### Finding the biaxial strain in the (001) plane at which In2Ag2Te3Se (C2) reaches a target density

At which biaxial strain in the (001) plane does In2Ag2Te3Se (C2) attain a density of 5.88 g/cm³ within 0.01 g/cm³? I address this question with PET-MAD-S 1.6+D3(BJ) in UPET 0.3.1. The settings available to me were -2.4, -1.2, 0, +1.2 and +2.4 %, and I have no results in between.

I begin at -2.4 %, where I find 6.02 g/cm³.

At this point my result was too high. It is known that stretching a crystal usually lowers its density, so the next setting I chose was -1.2 %, and it yielded 5.96 g/cm³.

A straight line through the last two runs reaches the target at about +0.4 %. The nearest available setting is 0 %, which gives 5.92 g/cm³.

From a linear estimate based on the last two runs, I expect the target near +1.2 %. I run the closest available setting, +1.2 %, and obtain 5.88 g/cm³.

This is close enough to 5.88 g/cm³ to meet the tolerance, and I stopped there.